Selecting from films with (100) faces a crystal with a chosen ionisation energy

Which of 10 films with (100) faces reaches an ionisation energy of 5.2 eV, within 0.1 eV, is settled by calculation. With r2SCAN in VASP, the candidates are treated one at a time. The following table gives, for each candidate, the band gap obtained in earlier calculations.

| candidate | crystal structure | film | band gap (eV) |
|---|---|---|---|
| ThSO(100) | P4/nmm | 9.8 Å | 2.33 |
| Cu2GeSe3(100) | Imm2 | 4.0 Å | 0.82 |
| SiGe2(100) | Imma | 7.9 Å, H-capped | 1.45 |
| Ga2AsN(100) | Pmn2_1 | 3.6 Å | 2.40 |
| SrBrF(100) | P4/nmm | 8.3 Å | 5.05 |
| Al2GaInN4(100) | I-4 | 4.5 Å | 1.14 |
| BaSrF4(100) | P4/nmm | 4.2 Å | 6.60 |
| Zn3Se2S(100) | Cmc2_1 | 17.6 Å | 2.48 |
| GaInSb2(100) | Pmn2_1 | 6.7 Å | 0.46 |
| BaZn2P2(100) | I4/mmm | 7.9 Å | 0.63 |

The choice is guided by what earlier results show for films with (100) faces: a larger band gap usually comes with a higher ionisation energy. Starting with BaZn2P2(100), we find an ionisation energy of 3.9 eV. Since the value is too low, the next candidate is Zn3Se2S(100), with a larger band gap of 2.48 eV. Its result is 6.1 eV. A straight line through the last two points meets the target at a band gap of about 1.72 eV. The nearest candidate left, SiGe2(100) with 1.45 eV, gives 4.6 eV. The two latest results, taken on a straight line, point to a band gap of roughly 1.86 eV. We choose ThSO(100), whose band gap of 2.33 eV is the nearest remaining, and obtain 5.2 eV. This crystal is therefore the one we were looking for.